To find a Young's modulus of 74 GPa, within 6 GPa, among 12 crystals of space group Pm, we evaluate the candidates one at a time with PET-OMat-S in UPET. The table below collects the volume per atom of every candidate, taken from earlier calculations.

```
candidate    volume per atom (Å³)
Pt3IrSi2Ge2                  15.8
Co2Cu3IrWMo                  12.9
Al3Ga4InSb8                  30.9
Hf2GeN4                      15.1
Al6Sb4AsP                    27.3
MnFe9PdPt                    12.4
Zn3Pt3Sn2                    17.7
Si5PbN8                      11.6
Sc4AlInN6                    11.3
Al4In4P3N5                   16.7
AlGa2BP2N2                   13.8
NiPd3Ge4                     15.9
```

Earlier results for crystals of space group Pm show that those with a larger volume per atom mostly have a lower Young's modulus, and this guides the choice of the next candidate. The first candidate is NiPd3Ge4, and its Young's modulus is 116 GPa. Too high, so we pick a crystal with a larger volume per atom. The choice is Zn3Pt3Sn2, at 17.7 Å³, which gives 75 GPa. The search therefore ends with this crystal, after two runs.